Our target is a lattice parameter a of 3.8863 Å for BaCaCu2O4 (Amm2), within 0.0030 Å. We vary the pressure and calculate each setting with WC in SIESTA. The answer has to come from a fixed set of settings, because runs are possible only at 0, 2, 4 and 8 GPa.

Our first setting is 4 GPa. It gives 3.9156 Å. The last value is too high, and pressure usually shortens the lattice parameters. So we step to 8 GPa, where the calculation returns 3.8858 Å. This is within the tolerance, so the search stops here.